The question addressed here is at which pressure the band gap of Si7Ge3 (R3m) comes to 0.331 eV within 0.007 eV. Calculations with PBE in GPAW provide the answer. Runs can be carried out at 0, 1.5, 3 and 6 GPa, and at no other setting.

Starting at 0 GPa, the calculation returns 0.370 eV. The value from the first run, made at the end of the available range, is too high. The search accordingly moves to the settings that remain on one side, beginning with 3 GPa, which gives 0.300 eV. Following a straight line through the two latest results leads to about 1.7 GPa. The nearest setting, 1.5 GPa, produces 0.334 eV. This is within the tolerance, and the search ends after three runs.